# Searching crystals that contain osmium for a given heat capacity at 300 K

The aim is to find, among 9 crystals that contain osmium, a crystal whose heat capacity at 300 K is 24.1 J/(K·mol of atoms), to within 0.1 J/(K·mol of atoms). Candidates are calculated one after the other using PET-OMAD-S in UPET. For every candidate, the mean atomic mass is known in advance. Here it is:

<table>
<tr><th>candidate</th><th>structure</th><th>mean atomic mass (u)</th></tr>
<tr><td>Al4Co3Os</td><td>Im-3m</td><td>59.4</td></tr>
<tr><td>Al2RuOs</td><td>P4/mmm</td><td>86.3</td></tr>
<tr><td>Al2NiOs</td><td>P4/mmm</td><td>75.7</td></tr>
<tr><td>OsAs2</td><td>Pnnm</td><td>113.4</td></tr>
<tr><td>ZrOs</td><td>CsCl type</td><td>140.7</td></tr>
<tr><td>OsRe</td><td>Pmma</td><td>188.2</td></tr>
<tr><td>ZrTi2Os3</td><td>P-3m1</td><td>126.3</td></tr>
<tr><td>Al4NiOs3</td><td>Im-3m</td><td>92.2</td></tr>
<tr><td>Al2Os</td><td>I4/mmm</td><td>81.4</td></tr>
</table>

Earlier results for crystals that contain osmium show that those with a higher mean atomic mass mostly have a higher heat capacity at 300 K, which helps guide the choice.

First up is Al4Co3Os, with a result of 22.0 J/(K·mol of atoms). The value falls short, so the search turns to ZrOs, whose mean atomic mass is higher at 140.7 u. Its result is 23.9 J/(K·mol of atoms). To bring the value up, a crystal with a higher mean atomic mass is needed. OsRe, with a mean atomic mass of 188.2 u, gives 24.0 J/(K·mol of atoms). That is close enough to 24.1 J/(K·mol of atoms), which makes this the crystal the search was after.